The aim here is to find the pressure at which the minimum direct gap of Zn2GeSnO6 (R3) comes to 1.744 eV, within 0.030 eV. Each step is an LDA calculation run in CP2K 2026.2. We take the structures as relaxed with PBE, a separate method from the one behind the tabulated values. Calculations are available only at 0, 4, 8, 12 and 16 GPa, so the answer has to be one of these settings.

The search opens with a run at 8 GPa, which gives 1.872 eV. We are above the target, but one result is not enough to fix the direction. A run at 4 GPa gives 1.740 eV. This lies within the tolerance, so 1.744 eV counts as reached after two runs in total. Interpolation between the calculated points puts the setting for exactly 1.744 eV at about 4.12 GPa.